The aim was to find the strain along [001] under uniaxial stress at which the volume per atom of V3Ni2 (I4/mmm) reached 11.74 Å³, within 0.01 Å³. Calculations with PBEsol in VASP were used to answer this. Only the settings -1, 0, +1 and +2 % were available for the runs.

At +2 %, the first run gave 11.85 Å³.

The run left the value too high. As stretching a crystal usually gives it more volume, the setting was moved to 0 %, and the result was 11.74 Å³. The result lay close enough to the target of 11.74 Å³, so the search stopped here.